Which of 11 crystals of space group C2/m has a band gap of 1.47 eV within 0.20 eV? The band gap is calculated with HSE06@PBE in GPAW 26.7.0, one candidate at a time. Prior to these calculations, the structures were relaxed with r2SCAN. The table gives the known mean atomic mass of each candidate.

```
candidate   mean atomic mass (u)
Tl2CO3                      78.1
Mg4HfSiO8                   30.8
Ge4Te2SeS                   82.1
La5YTa2O14                  62.2
LiAsSe2                     60.0
SiSn3O8                     42.7
In6Br5Cl                    93.7
MgCd2C3N6                   30.8
Ge3SnO8                     38.7
TlAu3S2                    143.2
Mg6CdHgF16                  31.8
```

Among crystals of space group C2/m, a higher mean atomic mass has mostly gone with a smaller band gap in earlier results. The choice is guided by this.

Ge3SnO8 comes first and gives 3.14 eV.

The value exceeds the target, so Tl2CO3, with a higher mean atomic mass of 78.1 u, comes next and gives 3.72 eV.

The result for Tl2CO3 moved away from the target, against the rule of thumb, so the mean atomic mass is not all that counts. The search continues. Being too high, the result calls for a higher mean atomic mass. TlAu3S2, with 143.2 u, gives 1.36 eV.

It is thus the crystal sought, identified after three runs.